The task is to find, among 15 crystals that contain silver, a crystal whose effective hole mass is 1.5 mₑ to within 0.1 mₑ. The effective hole mass is computed with r2SCAN in the unnamed plane-wave code, one crystal after another. From earlier calculations we have the following values of minimum direct gap for the candidates.

```
candidate           minimum direct gap (eV)
Ag2SnSeS2 (Cmc2_1)                    0.459
SrAg2O2 (I4_1/amd)                    1.792
AgInTe2 (I-42d)                       0.548
Mg2AlAgTe4 (I-42m)                    2.307
BaAg2O2 (I4_1/amd)                    2.167
AgSbS (Pnma)                          0.346
Ag2SiSe3 (Cmc2_1)                     1.245
AlAgSiS4 (I-4)                        3.519
NaGa2AgTe4 (I-4)                      1.185
Cs2CuAgO2 (C2/m)                      1.466
In2Ag2SeS3 (C2)                       0.723
AgBiO2 (C2/c)                         1.843
Mg2InAgS4 (I-42m)                     2.220
Ag5BrCl4 (I4/mmm)                     2.729
Ag2GeTeS2 (Imm2)                      0.404
```

Among crystals that contain silver, a larger minimum direct gap has so far mostly gone with a larger effective hole mass. This guides the choice of the next candidate.

For Ag2SnSeS2, the first crystal we calculate, the effective hole mass is 0.2 mₑ. With the value too low, the next choice is AlAgSiS4, which has a larger minimum direct gap of 3.519 eV and gives 1.5 mₑ. This is the crystal that meets the target of 1.5 mₑ, so the search is complete.